Which of 11 crystals of space group Cmmm that contain selenium comes to a formation energy of -0.302 eV/atom, within 0.030 eV/atom, was determined through successive PBE calculations in the unnamed plane-wave code, one candidate per run. The volume per atom of each candidate is known from earlier calculations and is listed in the following table.

```
candidate  volume per atom (Å³)
NbAsSe4                  25.165
ZrTi3Se8                 23.989
BiSbSe2O2                21.651
VBiSe2O2                 18.978
TaBiSe2O2                20.535
TaSeO                    16.794
NbBiSe4                  28.768
NbPSe4                   23.570
BiPSe2O2                 19.617
VWSe4                    21.276
NbSbSe4                  27.498
```

Among crystals of space group Cmmm that contain selenium, a larger volume per atom has in earlier results mostly gone with a higher formation energy, which served as a guide in choosing the next candidate. The search begins with VBiSe2O2, which gives -0.906 eV/atom. The value being too low, the search turns to ZrTi3Se8, which has a larger volume per atom (23.989 Å³). Its calculated value is -1.029 eV/atom. The result for ZrTi3Se8 moved away from the target, contrary to the rule of thumb, which shows that the volume per atom is not the only factor. Since the value falls short of the target, the next candidate is NbSbSe4, whose volume per atom is larger at 27.498 Å³. Its result is -0.311 eV/atom. This crystal is therefore the one that was sought, and the search ended there.